Using PBE+D3(BJ) in VASP, we search for the biaxial strain in the (001) plane that brings the band gap of WMoSe2S2 (Pm) to 0.92 eV, accepting any result within 0.01 eV. We can run the calculation at -4.5, -3, -1.5 and 0 %, but not at settings between these values.

The first run, at 0 %, gives 0.76 eV.

The first run already used the setting at the end of the range, and its value came out too low. Only settings on one side remain, so the next run used -1.5 %, which gave 0.80 eV.

The direction was right, but the step was too short. At -3 %, further along, the result is 0.85 eV.

From a linear estimate through the last two points, the target lies near -5.1 %. We ran the closest available setting, -4.5 %, and obtained 0.92 eV.

This lies close enough to the target value of 0.92 eV, so no further runs are needed.